The task is to find, among 9 films with (100) faces, one whose ionisation energy equals 5.263 eV within 0.070 eV. Each candidate is calculated in turn with VASP 6.6.1 at the PBEsol level. In the following table, the mean nearest-neighbour distance known from earlier calculations is shown for each candidate.

\begin{tabular}{lrrr}
\hline
candidate & crystal structure & film & mean nearest-neighbour distance (Å) \\
\hline
Zn4CdSe5(100) & I-4m2 & 4.0 Å & 2.388 \\
GeTe(100) & rock salt & 6.0 Å & 2.702 \\
CsAuO(100) & Cmcm & 11.6 Å & 2.298 \\
RbKS3(100) & Cmc2\_1 & 14.7 Å & 2.515 \\
MgTaNbO6(100) & P-42\_1m & 7.1 Å & 1.909 \\
AlGa4As4P(100) & Imm2 & 6.0 Å & 2.406 \\
Sn2SeS(100) & Pmn2\_1 & 4.1 Å & 2.664 \\
Al5AsP4(100) & I-4 & 17.4 Å & 2.359 \\
MgZn2O3(100) & C2 & 4.8 Å & 1.894 \\
\hline
\end{tabular}

For films with (100) faces, a lower ionisation energy has mostly been found together with a larger mean nearest-neighbour distance in earlier results, and candidates are chosen on this basis. The first crystal calculated is RbKS3(100), with an ionisation energy of 4.644 eV. Too low a value calls for a smaller mean nearest-neighbour distance, and Zn4CdSe5(100), with 2.388 Å, is calculated next, yielding 5.648 eV. By a straight line through the last two points, the target lies near a mean nearest-neighbour distance of 2.437 Å. AlGa4As4P(100), with 2.406 Å, comes closest and gives 5.161 eV. On the basis of the results obtained and the rule by which the search was guided, the wanted crystal is expected to have a mean nearest-neighbour distance between 2.388 Å and 2.406 Å. No untried candidate falls within this range, and the search is therefore closed without a match. The closest result, 5.161 eV, was obtained for AlGa4As4P(100).